The search concerns 8 point defects in crystals that contain aluminium. The aim is to find one with a maximum gap near the Fermi level of 0.983 eV ± 0.070 eV, calculating the candidates one at a time with rVV10 in the unnamed plane-wave code.

The change in volume per atom of each candidate is known from earlier calculations and is listed below.

```
candidate    crystal structure                      defect  change in volume (%)
LiAlO2                P4_12_12  Zn-doped, cell of 32 atoms                  3.39
Al2SbP                   P-4m2  Si-doped, cell of 32 atoms                 -1.64
AlB5N6                      Cm  Se-doped, cell of 36 atoms                  3.89
AlB6N7                      R3   C-doped, cell of 56 atoms                  1.03
Al4Se3S                   P3m1  Sn-doped, cell of 32 atoms                  0.85
AlGa7Se5S3                P3m1  In-doped, cell of 48 atoms                  0.83
Al3Ga5Se4S4               P3m1   P-doped, cell of 48 atoms                 -0.14
Al2GaTe3                  C2/m  Cd-doped, cell of 36 atoms                  0.19
```

In earlier results for point defects in crystals that contain aluminium, the change in volume per atom and the maximum gap near the Fermi level mostly rise together: a larger change in volume per atom comes with a larger maximum gap near the Fermi level. The search uses this. Starting with Cd-doped Al2GaTe3, the result is 0.730 eV. This is too low, so a crystal with a larger change in volume per atom is next: In-doped AlGa7Se5S3, with 0.83 %. It gives 0.690 eV. The rule of thumb fails for In-doped AlGa7Se5S3, whose result moved away from the target. The change in volume per atom is therefore only a partial guide, and the search continues. A value below the target calls for a larger change in volume per atom. The choice is C-doped AlB6N7, whose change in volume per atom is 1.03 %, and its result is 2.231 eV. The value lies above the target. Next comes Sn-doped Al4Se3S, which has a smaller change in volume per atom, namely 0.85 %, and gives 0.996 eV. This is the crystal sought. The search ends after four runs.